The band gap of GaAlN2 (P3m1) should come to 2.715 eV, within 0.008 eV. Runs with PBE in VASP search for the biaxial strain in the (10-10) plane that gives it. Calculations can be done at -2.4, -1.6, -0.8 and 0 % and at no other settings.

Starting at 0 % gives 2.599 eV. The opening run took the outermost setting and fell short of the target. This leaves a single direction open. Moving to −0.8 % gives 2.658 eV. A straight line through the two latest runs hits the target at about −1.57 %. At −1.6 %, the nearest available setting, the result is 2.710 eV. The target, 2.715 eV, is reached within tolerance, so the search ends here after three runs.